Calculations with PET-OMat-S in UPET 0.3.1 are used to find the biaxial strain in the (001) plane for which ScN (rock salt) attains a volume per atom of 11.90 Å³, to within 0.05 Å³. The settings considered here are restricted to -3, -1.5, 0, +1.5 and +3 %.

An initial run is made at 0 % and results in 11.53 Å³. It is known that stretching a crystal usually gives it more volume. With the current value too low, the calculation was therefore repeated at +1.5 %, which yielded 11.78 Å³. The previous step fell short in the right direction. The next run is therefore made at +3 %, giving 12.04 Å³. The target of 11.90 Å³ lies between the results for the neighbouring settings +1.5 % and +3 %, but neither result falls within the tolerance. The closest is +1.5 %, with 11.78 Å³. Linear interpolation between the two results places the target at about +2.2 %.

In the table below, the runs are reproduced in the order in which they were made.

<table>
<tr><th>strain (%)</th><th>volume per atom (Å³)</th></tr>
<tr><td>0</td><td>11.53</td></tr>
<tr><td>1.5</td><td>11.78</td></tr>
<tr><td>3</td><td>12.04</td></tr>
</table>